Target: a band gap of 2.88 eV for Ga3InO6 (R3), within 0.08 eV, reached by adjusting the share of Ga replaced by Al. Method: PBE+D3, in SIESTA 5.4.2. The geometries come from a prior relaxation with LDA, a method other than the one used for the properties. We can perform runs at 0, 33.3, 66.7 and 100 %, but at no other settings.

Run 1 is made at 100 %. It gives 3.94 eV.

The value obtained at the extreme setting used first is too high. This leaves only the settings on one side to be examined, beginning with 33.3 %, for which the calculation gives 2.91 eV. That is within the tolerance, and no further run is needed.